**Searching over the strain along [100] under uniaxial stress for a wanted band gap in SiO2 (rutile)**

The question is at what strain along [100] under uniaxial stress the band gap of SiO2 (rutile) equals 5.276 eV, give or take 0.020 eV. Each run is a PBEsol calculation in Quantum ESPRESSO 7.5. Keep in mind that runs are restricted to -3, -1.5, 0, +1.5 and +3 %.

A first run at 0 % comes out at 5.353 eV.

That is too high. One run alone does not tell which way to go, so the next is at -3 %. It gives 5.558 eV.

The last two runs, joined by a straight line, point to about +1.1 %. So the next run is at +1.5 %, the nearest setting available, and it gives 5.289 eV.

This meets the target, and we stop.